We determine the biaxial strain in the (0001) plane at which the band gap of TiNiO3 (R3c) reaches 2.229 eV to within 0.005 eV, using r2SCAN calculations in VASP 6.6.1. No settings other than -2, -1, 0, +1 and +2 % were included in the calculations.

At 0 %, the first run returns 2.208 eV.

This falls short of the target, and a single run does not indicate the direction of change, so a second run is performed at +1 %, giving 2.232 eV. As this matches 2.229 eV within the tolerance, the procedure is complete after two runs.